The question is which of 13 crystals of space group I4/mmm has a maximum zone-centre phonon frequency without LO shift of 555.27 cm⁻¹, within 20.00 cm⁻¹. I calculated candidates one at a time using PBEsol in VASP 6.6.1. For each candidate, the volume per atom from earlier calculations is as follows.

| candidate | volume per atom (Å³) |
|---|---|
| Ta2Ag3 | 16.8 |
| Ti4CN2 | 10.8 |
| Zr2N2O | 17.6 |
| Cd3TeSe2 | 24.0 |
| BeCu2S2 | 14.0 |
| TiV2N3 | 8.8 |
| MgN2 | 9.7 |
| V3Pd2 | 13.6 |
| LuRu2Si2 | 15.9 |
| Zr2HfCN2 | 12.0 |
| Mg2Ag | 19.1 |
| YAu2 | 20.2 |
| ZrPb3 | 26.1 |

For crystals of space group I4/mmm, earlier results point to a pattern: a larger volume per atom usually comes with a lower maximum zone-centre phonon frequency without LO shift. That is what I went by here. I started with LuRu2Si2, which gives 431.98 cm⁻¹. Since the result is below the target, I picked BeCu2S2, with a smaller volume per atom of 14.0 Å³. Its result is 316.25 cm⁻¹. The result for BeCu2S2 moved away from the target, against the rule of thumb, so volume per atom is not all that counts. I continued the search. To bring the value up I chose MgN2, with a smaller volume per atom (9.7 Å³). It gives 1505.60 cm⁻¹. A straight line through the last two results puts the target at a volume per atom of about 13.1 Å³. The nearest candidate left is V3Pd2 (13.6 Å³), and it gives 328.84 cm⁻¹. Linear estimate: volume per atom of about 12.8 Å³. Nearest candidate left: Zr2HfCN2 (12.0 Å³), result 568.56 cm⁻¹. Zr2HfCN2, at 568.56 cm⁻¹, meets the target.